Which of the crystals that contain gallium has the wanted elastic constant C12?

Task: which of 14 crystals that contain gallium has an elastic constant C12 of 118 GPa, within 5 GPa? We calculate the elastic constant C12 with SevenNet-l3i5 in SevenNet, one candidate at a time.

The table below shows the formation energy for each candidate. These values come from earlier calculations.

| candidate | structure | formation energy (eV/atom) |
|---|---|---|
| AlGa4InP6 | P3m1 | -0.402 |
| LuAl2GaO6 | R3 | -2.834 |
| GaInCdSe4 | I-4 | -0.606 |
| AlGaIn2O6 | P-6m2 | -1.994 |
| ScGaN2 | P3m1 | -1.034 |
| LaAlGa2S6 | P4/mmm | -0.526 |
| AlGa2As3 | P3m1 | -0.401 |
| Ga4InAs5 | I-4m2 | -0.318 |
| Ti2Ga2GeSn | P4mm | -0.396 |
| Lu2AlGaO6 | R3 | -2.973 |
| Al3Ga2N5 | R3m | -1.063 |
| ScGa2InS6 | P-3m1 | -0.800 |
| SrZn2Ga2 | P4/nmm | -0.364 |
| SrTiGaIr | F-43m | -0.087 |

Earlier results for crystals that contain gallium show a pattern. Those with a higher formation energy mostly have a lower elastic constant C12. This guides our choice. Candidate 1 is LuAl2GaO6. We get an elastic constant C12 of 153 GPa. This is too high. So we pick a crystal with a higher formation energy: AlGaIn2O6, with -1.994 eV/atom. It gives 137 GPa. A straight line through the last two results puts the target at a formation energy of about -0.996 eV/atom. Of the crystals left, ScGaN2 comes nearest, with -1.034 eV/atom. It gives 119 GPa. This matches the target of 118 GPa. The search ends here.